The task is to locate the biaxial strain in the (001) plane at which Zr3NbO8 (P-4m2) reaches a mean nearest-neighbour distance of 2.0660 Å, with a tolerance of 0.0020 Å. Calculations were done with PBEsol in VASP. Only the following settings can be checked: -3, -2, -1 and 0 %.

Run 1 was made at -2 % and gave 2.0474 Å. So far the value is too low, and stretching a crystal usually moves its atoms apart. On that basis -1 % is next. Outcome: 2.0573 Å. A straight line through the last two runs reaches the target at about -0.1 %. The nearest available setting is 0 %, which gives 2.0672 Å. This lies within tolerance of the target of 2.0660 Å, and the search ends after three runs.

All runs described above are listed below in the order they were made.

| strain (%) | mean nearest-neighbour distance (Å) |
|---|---|
| -2 | 2.0474 |
| -1 | 2.0573 |
| 0 | 2.0672 |